### Finding the biaxial strain in the (0001) plane at which Al5InN6 (P3m1) has the required volume per atom

At which biaxial strain in the (0001) plane does the volume per atom of Al5InN6 (P3m1) reach 10.866 Å³, within 0.020 Å³? This is answered with LDA calculations in GPAW 26.7.0. Calculations can be carried out only at the following settings: -2.4, -1.6, -0.8 and 0 %.

Starting at -1.6 %, the result is 10.750 Å³. At this stage the value is too low. Given that stretching a crystal usually gives it more volume, -0.8 % is the setting to try next, and it gives 10.876 Å³. Here the result falls within the tolerance, which concludes the search.